The question here is at which biaxial strain in the (0001) plane the mean nearest-neighbour distance of AlGa2As2P (P3m1) reaches 2.4368 Å, within 0.0009 Å. Calculations with MACE-MPA-0 in MACE 0.3.16 are used to answer it. Calculations are available only at the following settings: -1, -0.5, 0, +0.5 and +1 %.

The first run, at +1 %, gives 2.4403 Å.

With the result too high, we can rely on a simple physical fact: stretching a crystal usually moves its atoms apart. The setting that this suggests next is 0 %, and it gives 2.4323 Å.

A straight line through the last two runs reaches the target at about +0.56 %. The nearest available setting is +0.5 %, which gives 2.4363 Å.

That is close enough to the target of 2.4368 Å, and the search stops.